The question is which of 13 crystals that contain aluminium has a density of 5.9 g/cm³, within 0.3 g/cm³. The density is calculated for one candidate at a time with PBEsol in VASP 6.6.1.

The candidates are listed below together with their mean atomic mass, which is known in advance.

```
candidate	mean atomic mass (u)
AlW (Cmm2)	105.4
Zn2AlAg2As (P4mm)	74.7
Al2Te3 (R-3c)	87.4
Al5Cu (P-3m1)	33.1
Al2Ni7Pb2 (P-6m2)	79.9
Al4C3 (R-3m)	20.6
Al2Cu (I4_1/amd)	39.2
AlNi (NiAs type)	42.8
CsAl2AgO4 (P-6m2)	44.8
Ta2AlCo (Pmmm)	112.0
AlGa4As4P (R3m)	63.7
AlB4P4N (R3m)	20.8
Al2InSbAs2 (I-4m2)	73.4
```

The choice of the next candidate is guided by earlier results for crystals that contain aluminium, in which a higher mean atomic mass is mostly accompanied by a higher density.

Beginning with Al2Cu, the calculation yields a density of 4.4 g/cm³. The result lies below the target. Moving to a higher mean atomic mass, the next candidate is CsAl2AgO4 (44.8 u), which gives 5.7 g/cm³. This crystal is therefore the one sought, and the search ends here.